## Candidates for a target change in volume per atom among point defects in crystals that contain gallium

Objective: identify which of 10 point defects in crystals that contain gallium has a change in volume per atom of -0.7 %, within 0.1 %. The change in volume per atom is calculated with rev-vdW-DF2 in CP2K 2026.2, one candidate at a time. Known distances to the site's neighbours of the candidates, from earlier calculations, are as follows.

```
candidate     crystal structure                                           defect  mean distance to neighbours (Å)
Ga2In3Sb5                    Cm                       Si-doped, cell of 30 atoms                             2.68
Al2Ga3SbAs4                 R3m                                         8.33% Se                             2.60
AlGaInAs3                  Imm2                                         6.67% Se                             2.68
Al2Ga2Sb2AsP                 Pm                                         12.5% Si                             2.55
GaAs                zinc blende                                         12.5% Si                             2.40
Ga2CdSe4                    I-4  10% Si, −0.5% biaxial strain in the (001) plane                             2.34
Ga2In3As3P2                 R3m                                         16.7% Te                             2.89
Sc2GaN3                   P-3m1                       Zr-doped, cell of 24 atoms                             2.23
GaAgTe2                   I-42d                                           25% Hg                             2.85
Al2Ga4PN5                  P3m1                                             5% O                             2.03
```

Within point defects in crystals that contain gallium, earlier results link a larger distance to the site's neighbours to a larger change in volume per atom in most cases. The selection relies on this. Starting with Si-doped Ga2In3Sb5, the calculated change in volume per atom is 0.4 %. Since the value exceeds the target, GaAs with 12.5% Si is chosen next for its smaller distance to the site's neighbours of 2.40 Å. Result: -0.8 %. This crystal satisfies the requirement, so no further candidates are checked. Total: two runs.